Locating the biaxial strain in the (010) plane at which BaCaSi4 (C222_1) reached the desired volume per atom

The question was at which biaxial strain in the (010) plane the volume per atom of BaCaSi4 (C222_1) would reach 23.15 Å³, within 0.05 Å³. Calculations with PBEsol in GPAW 26.7.0 were used to answer it. No settings other than 0, +0.75, +1.5 and +2.25 % could be used for the runs.

Starting at +1.5 %, the calculation gave 23.52 Å³. Because stretching a crystal usually gives it more volume, and the value up to this point was too high, +0.75 % was taken as the next setting. It yielded 23.26 Å³. Moving further in the same direction, to 0 %, gave 23.01 Å³, since the last step had not gone far enough. Neither of the neighbouring settings 0 % and +0.75 % gave a result within the tolerance, although the target of 23.15 Å³ lay between them. Of the two, +0.75 % was closer, with 23.26 Å³. By a straight line between the results, the target corresponded to about +0.42 %.